At which pressure does the density of MgO (wurtzite) come to 2.986 g/cm³, within 0.010 g/cm³? This is determined with rigid-ion Morse in LAMMPS. No settings other than 0, 1.5, 3, 4.5 and 6 GPa were considered in the runs.

Starting at 0 GPa, a value of 2.775 g/cm³ is obtained.

So far the value is too low. 1.5 GPa is tried next, since pressure raises the density. It gives 2.993 g/cm³.

This result lies within the tolerance, so no further runs are made.

Interpolation between the runs places exactly 2.986 g/cm³ at about 1.45 GPa.